Screening of crystals that contain indium for a specified phonon-limited resistivity at 300 K

Which of 10 crystals that contain indium comes to a phonon-limited resistivity at 300 K of 40.0 μΩ cm, within 1.0 μΩ cm, was determined through successive PBEsol calculations in the unnamed code, one candidate per run. The table below lists the candidates together with their Drude plasma energy, taken from earlier calculations.

| candidate | Drude plasma energy (eV) |
|---|---|
| In2Ni3Ag (P-6m2) | 4.106 |
| InCuAg (half-Heusler) | 8.786 |
| In2Ni3Cu (P-6m2) | 4.190 |
| Sc2In (P6_3/mmc) | 2.876 |
| Nb3In (P4/mmm) | 4.007 |
| In2Au (antifluorite) | 7.394 |
| InAuPd2 (P4/mmm) | 3.933 |
| InCu4Ag (F-43m) | 6.945 |
| InCu2Sn (P-6m2) | 7.880 |
| Ga2InAsN2 (P3m1) | 2.348 |

For crystals that contain indium, earlier calculations indicate that the phonon-limited resistivity at 300 K is mostly lower where the Drude plasma energy is higher. The search made use of this. For InCuAg, the first crystal calculated, the phonon-limited resistivity at 300 K is 4.9 μΩ cm. As the value is below the target, In2Ni3Cu is chosen next for its lower Drude plasma energy of 4.190 eV, and it gives 11.9 μΩ cm. The result lies below the target, and the search moves to a lower Drude plasma energy. For Ga2InAsN2 (2.348 eV) the calculation yields 40.2 μΩ cm. This crystal is therefore the one that was sought, and the search ended there.